Question: at which strain along [001] under uniaxial stress does the mean nearest-neighbour distance of Ta2O5 (Cmmm) reach 1.9469 Å, within 0.0010 Å? Answered by calculations with RPBE in SIESTA. The calculations can be done at -1.5, 0, +1.5 and +3 % and at no other settings.

The first calculation, at 0 %, yields 1.9541 Å. With the value too high, -1.5 % is taken next, since stretching a crystal usually moves its atoms apart. Obtained: 1.9465 Å. That meets the target 1.9469 Å within tolerance. Search stopped after two runs. Interpolation between runs puts exactly 1.9469 Å at about -1.42 %.